Among 12 crystals that contain oxygen, you look for a density of 2.8 g/cm³, with a tolerance of 0.2 g/cm³. The calculations run one by one in VASP 6.6.1 with r2SCAN.

Here is the known mean atomic mass of each candidate.

| candidate | mean atomic mass (u) |
|---|---|
| ZrHfSiGeO8 (P-1) | 42 |
| Mg2ZnCuO4 (P4/mmm) | 30 |
| Ru2Bi2O7 (Fd-3m) | 67 |
| YTaO4 (C2/c) | 56 |
| MgO (Pm-3n) | 20 |
| NaZr2BiO6 (R3) | 51 |
| NaLa2FeO6 (R-3) | 45 |
| Zn7CdO8 (P3m1) | 44 |
| Ba2TiRuO6 (P4/mmm) | 52 |
| Ba2SrHf4SnO12 (I4/mmm) | 69 |
| Al3In3WO12 (R3) | 42 |
| Ti2SnO6 (C222) | 34 |

Earlier results for crystals that contain oxygen show that a higher mean atomic mass mostly goes with a higher density. We use this to choose the next candidate.

The first candidate is YTaO4, and its density comes out as 7.5 g/cm³. To bring the value down, you take MgO, with a lower mean atomic mass (20 u), and obtain 2.3 g/cm³. That is too low, so the next candidate has a higher mean atomic mass: Ti2SnO6, with 34 u. It gives 2.7 g/cm³. That matches the target of 2.8 g/cm³, and the search ends after three runs.